Searching crystals that contain molybdenum for a target effective hole mass

Which of these 14 crystals that contain molybdenum has an effective hole mass of 0.77 mₑ, give or take 0.02 mₑ? We go through them one by one, computing the effective hole mass with rev-vdW-DF2 in VASP 6.6.1. Earlier calculations provide the minimum direct gap for all of the candidates, collected in this table:

```
candidate   structure  minimum direct gap (eV)
WMoTeSe3         C2/m                    1.050
Mo2SeS3          P3m1                    1.281
MoTe2        P6_3/mmc                    1.018
WMo3Se8          Pmm2                    1.109
WMo3S8          P-6m2                    1.536
MoSe2        P6_3/mmc                    1.416
WMo3Se8         P-6m2                    1.312
WMo3Se2S6        Imm2                    1.135
Mo4Te4Se3S         Pm                    0.961
Mo2SeS3            Cm                    1.451
WMoSe4           Pmma                    1.107
MoS2         P6_3/mmc                    1.670
Hg2MoO4          C2/c                    1.705
Mo2Se3S          Imm2                    1.072
```

For crystals that contain molybdenum, earlier results show that the minimum direct gap and the effective hole mass mostly move in opposite directions, with a larger minimum direct gap going along with a smaller effective hole mass, and that guides the search.

1. Beginning with MoSe2, we get an effective hole mass of 0.98 mₑ.
2. The result is too high, so a crystal with a larger minimum direct gap comes next: MoS2, with a minimum direct gap of 1.670 eV. It gives 0.78 mₑ.

So MoS2 is our answer, at 0.78 mₑ against a target of 0.77 mₑ, found in two runs.